9 crystals of space group P-1 that contain oxygen are candidates. Goal: volume per atom 9.2 Å³ within 0.1 Å³. The volume per atom of each is computed in turn with PBE+U in VASP.

For each candidate the mean atomic mass is known in advance:

```
candidate,mean atomic mass (u)
MgVB2O6,19
NiPbAsO4,58
Li3Cr3FeO8,24
VMn3Hg2O8,53
Li3FeB3O7,16
MnFe2NiO6,32
MnZn7Ge4O16,38
FeNi7Ge4O16,36
V2MnNiO6,31
```

Guide for the choice: in earlier results on crystals of space group P-1 that contain oxygen, those with a higher mean atomic mass mostly had a larger volume per atom. Candidate 1, MnFe2NiO6: volume per atom 10.3 Å³. Above target. Li3Cr3FeO8, whose mean atomic mass is lower at 24 u, gives 9.8 Å³. Too high. Next is MgVB2O6, with the lower mean atomic mass of 19 u, giving 9.3 Å³. This crystal satisfies the search for 9.2 Å³. Total: three runs.